## Young's modulus among crystals of space group P-43m

The aim is to identify, among 9 crystals of space group P-43m, a crystal whose Young's modulus is 149.0 GPa within 5.0 GPa. Calculations with PET-OMAD-S in UPET 0.3.1 are performed on one candidate at a time. For each candidate the volume per atom is known from prior calculations, as set out below.

\begin{tabular}{lr}
\hline
candidate & volume per atom (Å³) \\
\hline
Mg4TiN4 & 12.41 \\
KNa7Se4 & 27.42 \\
ZrSn3C4 & 16.13 \\
Mg3Cu3Sb4 & 23.86 \\
Na3VTe4 & 52.75 \\
LuY3Ni4Sb4 & 20.39 \\
Mg3Cu3Bi4 & 26.25 \\
Mg3Cu3As4 & 19.59 \\
InB3As4 & 16.98 \\
\hline
\end{tabular}

Earlier results for crystals of space group P-43m show that those with a larger volume per atom mostly have a lower Young's modulus, and this tendency guides the choice of candidates.

1. For Na3VTe4, the first candidate, the Young's modulus is found to be 4.0 GPa.
2. This result is too low, so a crystal with a smaller volume per atom is taken next: KNa7Se4, whose volume per atom is 27.42 Å³. It gives 29.4 GPa.
3. The value lies below the target. The next candidate is therefore ZrSn3C4, with a smaller volume per atom of 16.13 Å³, and its calculation yields 147.9 GPa.

With 147.9 GPa, ZrSn3C4 satisfies the target of 149.0 GPa, after three runs.